Here we search among 9 crystals of three elements for one with a Debye temperature of 174.31 K, within 10.00 K. Each candidate is calculated in turn with vdW-DF-C09 in SIESTA. The following table summarises what earlier calculations tell us about the mean nearest-neighbour distance of each candidate.

```
candidate  structure  mean nearest-neighbour distance (Å)
Si2GeSn        P-4m2                               2.4932
FeNiPd2         P2/m                               2.6078
ScZnGe         P-62m                               2.6239
GaInTe5          I-4                               2.7685
AlGaSe5          I-4                               2.4892
ZnCu3O4        Pm-3m                               2.1029
GaBP2           P3m1                               2.0955
Ag2PbS2        P-3m1                               2.6935
NiAuBi2        P-3m1                               2.7399
```

Within crystals of three elements, earlier results show the mean nearest-neighbour distances and Debye temperatures mostly moving in opposite directions, with a larger mean nearest-neighbour distance usually meaning a lower Debye temperature. This is what guides our choice.

The first candidate is Ag2PbS2, and its Debye temperature comes out as 200.00 K. The result is above the target, so we pick a crystal with a larger mean nearest-neighbour distance. NiAuBi2, at 2.7399 Å, gives 175.13 K. So this is the crystal in question, and no further candidates need to be checked.